Search among crystals of space group C2/m by minimum direct gap

Calculations with HSE06 in VASP 6.6.1 are made, candidate by candidate, to find which of 13 crystals of space group C2/m reaches a minimum direct gap of 3.643 eV within 0.200 eV. Before these calculations, the structures were relaxed with PBEsol. For every candidate, the mean atomic mass is available in advance, as listed here.

| candidate | mean atomic mass (u) |
|---|---|
| Cs4NiPdBi4 | 153 |
| Bi4PBrO4 | 101 |
| Ti2Ag5F13 | 44 |
| Ga2Si2O7 | 28 |
| ScAlO3 | 24 |
| NbZn2AsO7 | 37 |
| Pb2OF5 | 66 |
| Bi4BrNO4 | 99 |
| ScAlN2 | 25 |
| NaCu7O4 | 44 |
| Si5Ge | 36 |
| YAl4N5 | 27 |
| Sc2InN3 | 41 |

Earlier results for crystals of space group C2/m show that those with a higher mean atomic mass mostly have a smaller minimum direct gap. For crystals of space group C2/m, this is used to guide the choice.

1. The first candidate is Pb2OF5, with a calculated minimum direct gap of 2.587 eV.
2. A lower mean atomic mass is sought because the last value is too low. The candidate Ti2Ag5F13 (44 u) is taken and gives 3.575 eV.

The target of 3.643 eV is met, so this is the crystal that was looked for.